To find the pressure at which the mean nearest-neighbour distance of Hf3Ru3BiAsP (P-6) comes to 2.5562 Å (within 0.0020 Å), I did a series of PET-OMat-S calculations with UPET 0.3.1. For the setting itself, the options are limited to 0, 2.5, 5 and 10 GPa.

First I tried 0 GPa and got 2.5749 Å.

With the current value too high, and given that pressure usually brings the atoms closer together, the sensible next step was 5 GPa. It produced 2.5551 Å.

Since that falls inside the tolerance, no further runs were needed. In total it took two runs.